Selection among crystals that contain tantalum by maximum zone-centre phonon frequency without LO shift

Problem: from 10 crystals that contain tantalum, find a crystal with a maximum zone-centre phonon frequency without LO shift of 168 cm⁻¹ (tolerance 20 cm⁻¹). The maximum zone-centre phonon frequency without LO shift is computed with PET-OMat-S in UPET 0.3.1 for one candidate at a time.

Earlier calculations have already determined the mean nearest-neighbour distance of each candidate. These values are listed here.

| candidate | mean nearest-neighbour distance (Å) |
|---|---|
| ZrTaNbN3 (Imm2) | 2.2082 |
| TiTaWC3 (I4mm) | 2.1428 |
| TaMo2 (CdI2 type) | 2.7598 |
| TaCoAgRu (Pmmm) | 2.6789 |
| Ti2TaVO8 (Pmmm) | 1.9736 |
| TaNb5P6 (R3) | 2.4294 |
| Ta6W (Fmmm) | 2.8214 |
| Ta2GaC (R3m) | 2.3446 |
| TaMo7 (P2/m) | 2.7291 |
| TaNb5N6 (Pmm2) | 2.2374 |

For crystals that contain tantalum, earlier results suggest that a larger mean nearest-neighbour distance usually comes with a lower maximum zone-centre phonon frequency without LO shift, so the choice follows that trend.

First, ZrTaNbN3 is calculated, with a maximum zone-centre phonon frequency without LO shift of 560 cm⁻¹. Since the value exceeds the target, we turn to a crystal with a larger mean nearest-neighbour distance, TaMo7 (2.7291 Å). Its result is 250 cm⁻¹. The value is too high. Moving to a larger mean nearest-neighbour distance, we calculate Ta6W, whose mean nearest-neighbour distance is 2.8214 Å, and obtain 161 cm⁻¹. The search ends here after three runs: this crystal meets the target.